Target: an effective electron mass of 0.48 mₑ, within 0.01 mₑ. Candidates: 11 crystals of three elements. Each is calculated in turn with WC, using FLEUR MaX-R8.1. The crystal structures were relaxed beforehand with PBEsol.

Earlier calculations give the band gap of each candidate:

```
candidate                  band gap (eV)
ScInN2 (P-4m2)                      1.24
CsKS (P4/nmm)                       2.39
Al2AsP (R3m)                        1.26
NaTlO2 (R-3m)                       0.66
MgTiO3 (cubic perovskite)           1.75
Al2SbAs (P-4m2)                     0.64
Be5CdSe6 (P3m1)                     1.41
CaZnSe2 (P3m1)                      1.26
ScIn2N3 (P-3m1)                     1.18
Sc4InN5 (I4/m)                      0.93
Rb2SnCl6 (Fm-3m)                    2.45
```

Since earlier results for crystals of three elements mostly pair a larger band gap with a larger effective electron mass, the search is guided by the band gap. For Al2SbAs, the first candidate, the effective electron mass is 0.13 mₑ. The result is below the target. A larger band gap is needed, so CsKS (2.39 eV) comes next and gives 0.30 mₑ. To raise the result, the next crystal has a larger band gap: Rb2SnCl6, 2.45 eV, giving 0.49 mₑ. This crystal meets the target 0.48 mₑ, and the search ends.